Among 10 crystals with the zinc-blende structure, one with a band gap of 1.27 eV (tolerance 0.05 eV) is sought. Candidates are calculated one after the other with WC in Elk. The crystal structures used here had been relaxed beforehand with PBEsol. The following table lists the candidates together with their known mean atomic mass.

| candidate | mean atomic mass (u) |
|---|---|
| GaSb | 95.74 |
| WP | 107.41 |
| CuBr | 71.72 |
| InSb | 118.29 |
| CdSe | 95.69 |
| BSb | 66.28 |
| SiC | 20.05 |
| HgS | 116.33 |
| InAs | 94.87 |
| AlSb | 74.37 |

In earlier results for crystals with the zinc-blende structure, crystals with a higher mean atomic mass were mostly found to have a smaller band gap. This is taken into account when selecting the next candidate.

Starting with InAs, we obtain a band gap of 0.00 eV. This is too low, so a crystal with a lower mean atomic mass is next: SiC, whose mean atomic mass is 20.05 u. It gives 1.28 eV. It matches the target of 1.27 eV within the tolerance, and the search stops after two runs.